**Selection from crystals of space group I-42d by volume per atom**

This search targets a volume per atom of 28.4 Å³, within 0.7 Å³, among 10 crystals of space group I-42d. Each candidate is calculated separately with PBEsol+D3 in SIESTA.

Each candidate's mean atomic mass, known in advance, is given in the table.

```
candidate  mean atomic mass (u)
CuPN2                     30.63
AlAgS2                    49.74
LiGaTe2                   82.97
CuSbN2                    53.33
CuAsN2                    41.62
CdGeP2                    61.75
GaAgTe2                  108.20
ZnSnP2                    61.51
GeS2                      45.58
AlAgO2                    41.71
```

For crystals of space group I-42d, a larger volume per atom has mostly been found together with a higher mean atomic mass, and the selection relies on this.

Starting with ZnSnP2, we obtain a volume per atom of 22.1 Å³. Too low: the next candidate needs a higher mean atomic mass. LiGaTe2, at 82.97 u, yields 28.6 Å³. With the target of 28.4 Å³ met, this crystal is the one sought, found after two runs.